The task is to find the pressure at which the lattice parameter a of BaLa2TiO6 (R32) reaches 6.1260 Å, within 0.0050 Å. We answer this with PET-MAD-S 1.6+D3(BJ) calculations in UPET 0.3.1. Runs can only be done at the following settings: 0, 2, 4 and 8 GPa.

Our starting point is 0 GPa, with a result of 6.1836 Å. It helps to remember that pressure usually shortens the lattice parameters. Our value is too high, so 4 GPa is the next setting on the right side, and it gives 6.1272 Å. This is within the tolerance of the target, so the search stops here.